Calculations with PBEsol in GPAW 26.7.0 were used to find the biaxial strain in the (100) plane at which Ti2TaAl3 (Pmmm) has a density of 6.15 g/cm³, within 0.02 g/cm³. Only the settings 0, +1, +2 and +3 % can be computed.

At +1 %, the first calculation gave 6.10 g/cm³. So far the result is too low. It is known that stretching a crystal usually lowers its density. The search therefore moves to 0 %. There the value is 6.19 g/cm³. No available setting meets the tolerance. The results for 0 % and +1 %, two adjacent settings, lie on either side of 6.15 g/cm³. The better of these is 0 %, giving 6.19 g/cm³. Interpolating linearly between them, the target would be reached at about +0.4 %.